Runs with PBE+D3(BJ) in VASP are used to locate the biaxial strain in the (0001) plane at which the density of WMo3S8 (P-6m2) equals 5.645 g/cm³, within 0.020 g/cm³. Settings that can be run are limited to -2, -1, 0, +1 and +2 %.

Run 1, at -2 %, gives 6.023 g/cm³. Current value: too high. Since stretching a crystal usually lowers its density, the next setting is -1 %. Result: 5.922 g/cm³.

A linear estimate gives about +1.7 %. Run at +2 %, nearest possible: 5.636 g/cm³. That meets the target 5.645 g/cm³ within tolerance. Search stopped after three runs.